# Finding a crystal with a set band gap among crystals of two elements

Task: among 10 crystals of two elements, find one with a band gap of 5.487 eV ± 0.200 eV. Each candidate is calculated separately with G0W0@PBEsol in VASP. Geometries come from an earlier relaxation with r2SCAN. The candidates and their known mean atomic mass:

```
candidate  structure  mean atomic mass (u)
PtRu       CsCl type                148.07
MgSe       NiAs type                 51.64
AgRu       CsCl type                104.47
NbC          WC type                 52.46
RbBr       rock salt                 82.69
Li3P        P6_3/mmc                 12.95
HfBe2         P6/mmm                 65.50
LiC             Immm                  9.48
CuPd       CsCl type                 84.98
Si5Ge           P3m1                 35.51
```

The mean atomic mass serves as a guide here, since earlier results for crystals of two elements show that a higher mean atomic mass mostly comes with a smaller band gap.

Starting with HfBe2, the band gap comes out at 0.000 eV. The result is below the target. We move to a lower mean atomic mass and take LiC (9.48 u), which gives 5.447 eV. This is the crystal that was looked for. Total: two runs.